**Finding the biaxial strain in the (100) plane that gives TiAl (P4/mmm) a chosen volume per atom**

Which biaxial strain in the (100) plane gives TiAl (P4/mmm) a volume per atom of 15.451 Å³? The tolerance is 0.040 Å³. Runs with LDA in CP2K 2026.2 settle this. The permitted settings are -2.4, -1.2, 0, +1.2 and +2.4 %. Runs at other settings are not possible.

Run one is at 0 %. It gives 15.207 Å³. The value so far is too low. It is known that stretching a crystal usually gives it more volume. The next setting is chosen on the side this points to. That setting is +1.2 %. It gives 15.433 Å³. The tolerance is met. The search is complete after two runs.